**Selecting from crystals that contain ruthenium by density**

Sought: a crystal among 13 crystals that contain ruthenium with a density of 9.9 g/cm³, to within 0.3 g/cm³. Calculations use r2SCAN in VASP 6.6.1, one candidate after another. Known for all candidates is the mean atomic mass, listed here:

```
candidate	structure	mean atomic mass (u)
Ca2RuO4	Cmce	35
RuSi2	P4/mmm	52
Ir2RuSi6	P-3m1	73
ZrPtRuSi2	I-4m2	89
Ca2YRuO6	C2/m	37
ScRu2	P6_3/mmc	82
HfAlIrRu	F-43m	125
CuRu	P4/mmm	82
AlRu2BiO6	R3	53
RbRu2BiO6	P4/mmm	59
Zr6HfRuN8	P2/m	59
Nb2Ru9Mo	P4/mmm	99
BaCaRu2O6	I-42m	48
```

For crystals that contain ruthenium, earlier results show that the density is mostly higher when the mean atomic mass is higher, so the next candidate is chosen with that in mind.

The first calculation, for AlRu2BiO6, gives 7.8 g/cm³.

Since the value is too low, Ir2RuSi6 follows, with its higher mean atomic mass of 73 u. The result is 8.0 g/cm³.

That is too low, so a crystal with a higher mean atomic mass comes next: ZrPtRuSi2, with 89 u. It gives 9.5 g/cm³.

The last two results, joined by a straight line, suggest a mean atomic mass of about 93 u. Among the remaining crystals, Nb2Ru9Mo at 99 u is closest. It gives 11.5 g/cm³.

The results and the rule behind the search point to a mean atomic mass between 89 u and 99 u, and none of the untried candidates lies within that range. Of the crystals computed in four runs, ZrPtRuSi2 came closest, at 9.5 g/cm³.